This entry documents a search for the pressure at which GeSb2Te2Se2 (I-4m2) attains a lattice parameter a of 5.9268 Å (tolerance 0.0060 Å), using r2SCAN in VASP. Results exist for the settings 0, 1, 2 and 4 GPa only. Intermediate settings were not computed.

The first run, at 2 GPa, gives 5.8646 Å. As pressure usually shortens the lattice parameters, and the value obtained so far was too low, the search continued with 0 GPa. The result was 5.9309 Å.

The result is close enough to 5.9268 Å, so no further runs are needed. The search took two runs. Between the calculated points, the value of 5.9268 Å itself corresponds to approximately 0.12 GPa.